### Determination of the thickness of a film with (100) faces at which Zn5Te4Se (I-4) attains a target band gap

The thickness of a film with (100) faces at which the band gap of Zn5Te4Se (I-4) reaches 1.390 eV, within 0.040 eV, was sought by calculations at the PBE level with CP2K 2026.2. All structures had been relaxed previously, using PBEsol. No runs can be carried out except at 4.7, 9.5, 14.2 and 18.9 Å.

The search was started at 4.7 Å. The result was 2.000 eV. A value above the target was obtained in the first run, which used a setting at one end of the range. The search is therefore continued on the one remaining side, with 9.5 Å. The result is 1.366 eV. The tolerance is met, and the search is concluded with two runs in total.